# The biaxial strain in the (100) plane at which MnFeCoPt (Pmmm) reaches the wanted strain normal to the plane

The question was at which biaxial strain in the (100) plane the strain normal to the plane of MnFeCoPt (Pmmm) reaches 0.930 %, to within 0.090 %. I've tried to answer it with PBEsol calculations in Quantum ESPRESSO 7.5. The calculations can only be run at -1, -0.5, +0.5 and +1 %.

Starting at +0.5 %, I obtained -0.456 %. So far the value had come out too low. As a crystal that is stretched in a plane usually gets thinner across it, the sensible next step was -0.5 %, and that run gave 0.448 %. Fitting a straight line to the last two runs points to about -1.03 %. The run at -1 %, as close to that as the settings allow, gave 0.883 %. That falls within the tolerance, so no further runs were needed.